A target volume per atom among crystals that contain barium

The goal is to find, among 12 crystals that contain barium, a crystal with a volume per atom of 31.47 Å³. A deviation of 0.70 Å³ is accepted. The volume per atom of each candidate is computed separately with PBE in VASP.

Below, the candidates are listed with their known mean atomic mass.

```
candidate          structure  mean atomic mass (u)
BaMn9As5            P6_3/mmc                 67.09
BaNiSn4                 Pnma                111.81
BaBiO3      cubic perovskite                 78.86
Ba2NbFeO6               Pmm2                 51.94
BaCaCl2F2               R-3m                 47.72
BaIrO3      cubic perovskite                 75.51
Ba3CaNb2O9          P6_3/mmc                 52.12
BaCoSnS4                 I-4                 63.32
BaSrTi2O6               Pmm2                 41.67
Ba3MnAg10               Immm                110.40
Ba3ZnP2O              P4/mmm                 79.33
BaCa2PbSe             P4/mmm                100.73
```

Earlier results indicate a rule for crystals that contain barium. Those with a higher mean atomic mass mostly show a larger volume per atom. The search relies on this rule.

Candidate one is BaCa2PbSe. Its calculated volume per atom is 38.53 Å³. The target is lower than this result. A candidate with a lower mean atomic mass is therefore chosen. Ba3ZnP2O, at 79.33 u, gives 31.90 Å³. This is the crystal that was looked for. No further candidates need to be checked.